**Search over pressure for a target lattice parameter c in ZrTiSe4 (P-4m2)**

Using PET-MAD-S 1.6 in UPET, we searched for the pressure that brings the lattice parameter c of ZrTiSe4 (P-4m2) to 6.6181 Å, with a tolerance of 0.0090 Å. The calculations could only be carried out at 0, 1.5, 3 and 4.5 GPa, so the answer has to be read from these settings.

We began at 0 GPa and obtained 6.8086 Å.

The value obtained so far was too high, and since pressure usually shortens the lattice parameters, the search moved to 3 GPa, which gave 6.6724 Å.

A linear estimate from the latest two points places the target at roughly 4.2 GPa, and the run at the nearest setting, 4.5 GPa, returned 6.6214 Å.

This lies within the tolerance, so the search ended here after three runs.